Goal: the pressure at which Co2Si (P4/nmm) has a shortest interatomic distance of 2.222 Å, within 0.002 Å. Calculations with PBE in the unnamed code. Settings other than -2, -1, 0, 0.3, 0.7, 1.5, 3, 5, 7.5 and 10 GPa cannot be run.

At 1.5 GPa the result is 2.243 Å.
The result so far is too high, and pressure usually brings the atoms closer together. 3 GPa is therefore next and gives 2.236 Å.
A straight line through the last two results points to about 6.00 GPa. 5 GPa is the nearest setting and gives 2.228 Å.
By a linear estimate the target lies at about 6.50 GPa. Next run at 7.5 GPa, the nearest setting: 2.218 Å.
Between 5 GPa and 7.5 GPa the result crosses the target of 2.222 Å, but both miss the tolerance, and there is no setting between them. Best result: 2.218 Å, for 7.5 GPa. A straight line between the two reaches the target near 6.50 GPa.